The aim is to identify one of 13 single layers that contain sulfur with a minimum direct gap of 1.17 eV, accurate to 0.06 eV, and PBE+D3(BJ) calculations in GPAW are carried out candidate by candidate.

The mean nearest-neighbour distance of each candidate is known from earlier calculations and is listed in the following table.

```
candidate	mean nearest-neighbour distance (Å)
Ga3Se2S	2.428
HfSn3S8	2.567
Ta2BiPS4O4	2.068
SiSn3S8	2.443
Mo3SeS5	2.415
WMo3Se7S	2.497
ZnCdP2S6	2.163
W4Se3S5	2.440
Pt3SnS8	2.413
PtS2	2.393
CdSnS2	2.546
Hf3Te2SeS3	2.633
Sn2SeS3	2.604
```

Among single layers that contain sulfur, earlier results indicate that a larger mean nearest-neighbour distance mostly goes together with a smaller minimum direct gap, which served as a guide in selecting the next candidate.

1. The first calculation, for Ta2BiPS4O4, returns 2.48 eV.
2. The value lies above the target, which points to a candidate whose mean nearest-neighbour distance is larger. For W4Se3S5, with 2.440 Å, the result is 1.81 eV.
3. As the result exceeds the target, the search turns to a crystal with a larger mean nearest-neighbour distance, namely Hf3Te2SeS3 (2.633 Å), and obtains 0.95 eV.
4. On a linear estimate from the two latest results, the target corresponds to a mean nearest-neighbour distance of roughly 2.584 Å, so HfSn3S8 (2.567 Å), the closest of those left, is calculated next and yields 1.31 eV.
5. Drawing a straight line through the two most recent results places the target at a mean nearest-neighbour distance of roughly 2.593 Å, which leads to Sn2SeS3 (2.604 Å) and a result of 1.16 eV.

The calculation for Sn2SeS3 gives 1.16 eV, which meets the target, so five runs suffice.